## Searching calcium-doped crystals for a target change in volume per atom

We search 11 calcium-doped crystals for a change in volume per atom of −2.579 % within 0.100 %, calculating each candidate separately with PET-OMat-S in UPET.

From earlier calculations, the distance to the site's neighbours of every candidate is known:

| candidate | crystal structure | defect | mean distance to neighbours (Å) |
|---|---|---|---|
| Na2PS3 | C2/m | Ca-doped, cell of 36 atoms | 2.899 |
| CsCdF3 | R-3m | Ca-doped, +3% biaxial strain in the (111) plane, cell of 40 atoms | 2.988 |
| BaCuRuAs2 | I-4m2 | Ca-doped, cell of 25 atoms | 3.384 |
| Cu2ZnSnS4 | I-4 | Ca-doped, cell of 32 atoms | 2.653 |
| Sc2AlGaO6 | R3 | Ca-doped, cell of 40 atoms | 2.322 |
| LiNbO3 | R3c | Ca-doped, cell of 40 atoms | 2.310 |
| Na2Ge3P3 | C2/m | Ca-doped, cell of 32 atoms | 3.387 |
| YGa5Co | P4/mmm | Ca-doped, cell of 28 atoms | 2.993 |
| K4CdAs2 | R-3m | Ca-doped, cell of 28 atoms | 3.669 |
| Gd2O3 | Ia-3 | Ca-doped, cell of 40 atoms | 2.403 |
| SrTiO3 | P4mm | Ca-doped, cell of 30 atoms | 2.791 |

This trend holds for calcium-doped crystals in earlier results: as the distance to the site's neighbours gets larger, the change in volume per atom mostly gets smaller. It guides which candidate comes next. First, we calculate Ca-doped Na2Ge3P3 and obtain −0.493 %. Too high, so we choose Ca-doped K4CdAs2, whose distance to the site's neighbours is larger at 3.669 Å. Its result is −2.532 %. That matches the target of −2.579 % within the tolerance, and the search ends after two runs.